**Which of the point defects in crystals that contain carbon reaches the target maximum gap near the Fermi level**

Using PBEsol in GPAW 26.7.0, we calculate the maximum gap near the Fermi level of 8 point defects in crystals that contain carbon one by one until one reaches 1.8 eV within 0.2 eV.

The following table collects the change in volume per atom of the candidates, taken from earlier calculations.

| candidate | crystal structure | defect | change in volume (%) |
|---|---|---|---|
| SiCO4 | P2_1 | Al-doped, cell of 24 atoms | 15.8 |
| C | diamond | Al-doped, cell of 54 atoms | 3.4 |
| CaCO3 | R-3c | 16.7% Al | 3.3 |
| HfSiC2 | R3m | Al-doped, cell of 28 atoms | 1.0 |
| Si3GeC2 | C2 | 16.7% As | -0.3 |
| SiC3 | P3m1 | As-doped, cell of 36 atoms | 0.5 |
| GeC | P3m1 | 5% Sb | 1.5 |
| TiSi3C4 | P-4m2 | Hf-doped, cell of 32 atoms | 1.4 |

Earlier work on point defects in crystals that contain carbon shows the maximum gap near the Fermi level mostly rising together with the change in volume per atom, so candidates with a larger change in volume per atom are expected to have a larger maximum gap near the Fermi level. The first candidate is Al-doped SiCO4, and its maximum gap near the Fermi level comes out as 5.8 eV. Too high. The next candidate, Al-doped C, has a smaller change in volume per atom (3.4 %) and yields 3.1 eV. Since the value lies above the target, we choose a smaller change in volume per atom and calculate Si3GeC2 with 16.7% As (-0.3 %), which gives 0.4 eV. From a linear estimate, the target lies at a change in volume per atom of about 1.6 %. Among the candidates left, GeC with 5% Sb is closest with 1.5 %, giving 1.7 eV. This crystal meets 1.8 eV, and the search concludes.